The search covers 13 crystals that contain gallium, with a mean nearest-neighbour distance of 2.554 Å, within 0.040 Å, as the aim. One candidate at a time is calculated with LAK in VASP 6.6.1.

Already known for each candidate is the mean atomic mass, listed as follows.

| candidate | structure | mean atomic mass (u) |
|---|---|---|
| Ti4AlGaC2 | P-6m2 | 39.02 |
| Ga4As3P | Cm | 66.83 |
| AlGaIn4P6 | Cm | 61.82 |
| Ga2TeSeS | Cc | 75.62 |
| AlGaSbAs | P3m1 | 73.35 |
| GaMo3 | Pm-3n | 89.39 |
| LuGa3 | Cu3Au type | 96.03 |
| AlGaIn2Sb3As | Amm2 | 95.82 |
| GaInAsN | Pm | 68.37 |
| Ga3B2N5 | I-4m2 | 30.08 |
| AlGa2B3N6 | P31m | 23.57 |
| Ga3AlN4 | P-43m | 36.52 |
| GaAl3N4 | P-43m | 25.84 |

Among crystals that contain gallium, a higher mean atomic mass has mostly come with a larger mean nearest-neighbour distance in earlier results, which guides the selection.

The calculation for Ga3B2N5, taken first, yields 1.776 Å. The result is too low, which points to a higher mean atomic mass. The next candidate is therefore GaMo3, with a mean atomic mass of 89.39 u, and it gives 2.580 Å. The crystal sought is thus found, its value meeting the target of 2.554 Å within the tolerance.